We search 9 single layers for an electron affinity of 4.223 eV, allowing a tolerance of 0.200 eV. Each candidate is treated individually with SIESTA at the PBEsol+D3(BJ) level.

Earlier calculations provide the band gap for every candidate, as summarised in the following table.

| candidate | band gap (eV) |
|---|---|
| SiGeSn2Se4S4 | 0.40 |
| BN | 4.52 |
| Bi2Se3 | 1.02 |
| Bi2Te3 | 1.16 |
| MgH2O2 | 3.91 |
| InTe | 1.80 |
| CaH2O2 | 4.23 |
| Bi2S3 | 1.13 |
| BSb | 0.40 |

Within single layers, a larger band gap has mostly been found together with a smaller electron affinity in previous results, and this observation informs which candidate is examined next.

The initial candidate, MgH2O2, returns an electron affinity of 0.614 eV. With the result too low, Bi2Se3 is selected for its smaller band gap (1.02 eV). Its calculated value is 4.942 eV. A linear estimate places the target at a band gap of about 1.50 eV. Among the candidates still available, InTe (1.80 eV) lies nearest and returns 3.639 eV. A straight line through the last two results places the target at a band gap of about 1.45 eV. Among the remaining candidates, Bi2Te3 (1.16 eV) comes closest and gives 4.170 eV. This identifies the crystal sought, and no further candidates need to be examined.